Screening crystals of three elements by mean nearest-neighbour distance

The question is which of 14 crystals of three elements has a mean nearest-neighbour distance of 2.070 Å, to within 0.040 Å. We answer it with PET-OMAD-S+D3(BJ) calculations in UPET 0.3.1, one candidate at a time. The table collects the mean atomic mass of the candidates, which we know before starting.

```
candidate         structure  mean atomic mass (u)
HfSn3O8                Cmmm                    55
ZnIn2Se4               Aem2                    87
HfSiO4               I4_1md                    45
SrTiO3     cubic perovskite                    37
Ca2BrCl3              P-6m2                    44
LiZnP          half-Heusler                    34
Si5SnC6                P31m                    28
AlB7N8                   Cm                    13
Na2BrCl              P4/nmm                    40
ZnCdSe2                 R3m                    84
GaInN2                P-4m2                    53
AlBN2                 P-3m1                    16
Al2BN3               Cmc2_1                    18
W2Se3S                 P3m1                   106
```

In earlier results for crystals of three elements, the mean nearest-neighbour distance is mostly larger where the mean atomic mass is higher. This guides which candidate we examine next.

We start with GaInN2, whose mean nearest-neighbour distance comes out at 2.003 Å. Being below the target, this points to a crystal with a higher mean atomic mass, and HfSn3O8, at 55 u, yields 2.055 Å. This crystal is the one sought, and the search ends.